### Biaxial strain in the (11-20) plane required for a target minimum direct gap in AlInO3 (R3c)

Target: a minimum direct gap of 2.586 eV for AlInO3 (R3c), within 0.004 eV. Variable: biaxial strain in the (11-20) plane. Method: BLYP+D3 in SIESTA 5.4.2. Before these calculations, all structures had been relaxed with PBEsol. The available settings are limited to -0.5, 0, +0.5 and +1 %.

Starting at 0 %, the calculation gives 2.569 eV. This is below the target. To find which way to go, a second run follows at +0.5 %. It gives 2.537 eV.

A straight line through the last two runs reaches the target at about −0.27 %. The nearest available setting, −0.5 %, gives 2.586 eV. This is within tolerance. The search ends.